### Strain along [1-100] under uniaxial stress and the volume per atom of SrAl2GaSi (P-3m1)

Using the unnamed code with PBE, runs for SrAl2GaSi (P-3m1) at different values of strain along [1-100] under uniaxial stress are made until the volume per atom comes within 0.020 Å³ of 23.726 Å³. Available settings for the runs: -2, -1, 0, +1 and +2 %, and no others.

The search starts at -2 %, which gives 23.394 Å³. Current result is too low, and stretching a crystal usually gives it more volume. That points to -1 %, which comes out at 23.470 Å³.

Fitting a straight line to the last pair of runs points to about +2.4 %. At +2 %, the nearest setting on offer, the result is 23.718 Å³. That is within tolerance, so the search stops here.